Tuning the minimum direct gap of SiC (P6_3mc) through the shear strain between [11-20] and [1-100]

Our task concerns SiC (P6_3mc). We look for the shear strain between [11-20] and [1-100] at which its minimum direct gap is 4.211 eV, within 0.020 eV. The calculations use HSE06@PBE and run in GPAW. The structures used here were not relaxed with the same method. They were relaxed beforehand with PBE. Keep in mind that only a few settings are available. They are 0, +2.25, +4.5 and +6.75 %.

First we try 0 %. We obtain 4.422 eV.

The first run sat at one end of the range of settings, and its result came out too high. That leaves settings on one side only. The next run, at +4.5 %, gives 4.218 eV. That is what we wanted. The target of 4.211 eV is reached within the tolerance, and the search ends after two runs.